This search concerns 11 films that contain silicon, of which one with a work function within 0.06 eV of 4.64 eV is to be found. Each candidate is evaluated separately in Quantum ESPRESSO with PBEsol.

The mean nearest-neighbour distance of each candidate is known from earlier calculations and is listed below.

| candidate | crystal structure | film | mean nearest-neighbour distance (Å) |
|---|---|---|---|
| Ti2NiPtSi2(010) | P2_1/m | 7.4 Å | 2.38 |
| Pt2SiGe(010) | P2_1/m | 5.5 Å | 2.40 |
| TaSi2(0001) | P6_222 | 6.6 Å | 2.59 |
| AlNi3Si2(100) | – | 8 Å, Al at the surface | 2.28 |
| NbSiC2(10-10) | P6_3mc | 8.3 Å | 1.92 |
| TiSi(100) | – | 10 Å, Si at the surface | 2.44 |
| CoSi(001) | P2_13 | 13.2 Å | 2.29 |
| ZrTiSi2(010) | – | 8 Å, Zr at the surface | 2.63 |
| Ca2MgSi2Pb(010) | – | 9 Å, Pb at the surface | 2.82 |
| CoRuSiGe(100) | P2_1 | 9.3 Å | 2.36 |
| TiSi2(100) | Fddd | 4.8 Å | 2.45 |

Earlier results for films that contain silicon show that those with a larger mean nearest-neighbour distance mostly have a smaller work function. This is used to guide the choice of candidates. A first calculation for TaSi2(0001) gave a work function of 4.28 eV. Being below the target, the result points to a smaller mean nearest-neighbour distance. For TiSi2(100) (mean nearest-neighbour distance 2.45 Å), the calculation gave 3.96 eV. The value obtained for TiSi2(100) runs counter to the rule of thumb, indicating that the mean nearest-neighbour distance is not all that matters. The search is therefore continued. As the last result is too low, CoSi(001), with a smaller mean nearest-neighbour distance (2.29 Å), was calculated next and gave 4.63 eV. With this result inside the tolerance, the search among the crystals was concluded after three runs.